## The density of Fe3Co3Ni4 (P4mm) versus the strain along [001] under uniaxial stress, and where it meets the target

Which strain along [001] under uniaxial stress brings the density of Fe3Co3Ni4 (P4mm) to 8.678 g/cm³, give or take 0.005 g/cm³? The calculations below, done with PBE in VASP, settle it. The available runs are at -2, -1, 0, +1 and +2 %, and computing at any other setting was not possible.

Starting at 0 %, the result is 8.634 g/cm³. Here the physics helps: stretching a crystal usually lowers its density. With the current value too low, the search moves to -1 %, giving 8.662 g/cm³.

Drawing a straight line through the last two points puts the target near -1.6 %. At -2 %, the closest setting available, the result is 8.687 g/cm³. Neither -2 % nor -1 % gets within tolerance, although 8.678 g/cm³ lies between their results and no setting sits between them. Best of the two is -2 % with 8.687 g/cm³. Linear interpolation suggests the target corresponds to about -1.6 %.